# Search among crystals of space group I-42m for a given elastic constant C11

Goal: find which of 10 crystals of space group I-42m has an elastic constant C11 of 37.80 GPa, within 2.00 GPa. The elastic constant C11 is calculated for one candidate at a time with PBEsol in the unnamed plane-wave code.

Volume per atom of each candidate, from earlier calculations:

| candidate | volume per atom (Å³) |
|---|---|
| Cu2PS4 | 18.6 |
| GaTlCu2S4 | 19.9 |
| Li2HgPbTe4 | 32.6 |
| Mg2ZnHgS4 | 22.3 |
| Cu2AgPSe4 | 21.2 |
| ScGaCu2S4 | 19.2 |
| Cu3AsS4 | 17.8 |
| Zr3GeO8 | 10.9 |
| MgCd2HgSe4 | 27.8 |
| Zn2GaAgS4 | 20.1 |

Earlier results for crystals of space group I-42m show that those with a larger volume per atom mostly have a lower elastic constant C11. This guides the choice. Starting with Cu3AsS4: 113.32 GPa. That is too high, so the next candidate should have a larger volume per atom: Mg2ZnHgS4, with 22.3 Å³, which gives 79.99 GPa. A straight line through the last two results puts the target at a volume per atom of about 28.0 Å³. Of those left, MgCd2HgSe4 comes nearest (27.8 Å³) and gives 61.21 GPa. The value lies above the target. A larger volume per atom is called for, and Li2HgPbTe4, at 32.6 Å³, gives 36.70 GPa. Close enough to 37.80 GPa, so this crystal is the one looked for.